**Finding the biaxial strain in the (001) plane that gives ZrTaC2 (P4/mmm) a target density**

The question here is at which biaxial strain in the (001) plane the density of ZrTaC2 (P4/mmm) reaches 9.954 g/cm³, within 0.030 g/cm³. We answer it with PBE calculations in VASP 6.6.1. The set of settings that can be run is fixed to -1.6, -0.8, 0, +0.8 and +1.6 %.

Our first setting is -0.8 %, which gives 10.351 g/cm³. So far the value is too high, and stretching a crystal usually lowers its density. That points to +0.8 % as the next setting, and it gives 10.086 g/cm³. Going by a straight line through the two latest results, the target should be at roughly +1.60 %. So we take +1.6 %, the nearest available, and obtain 9.958 g/cm³. That is close enough to 9.954 g/cm³, and the search ends after three runs.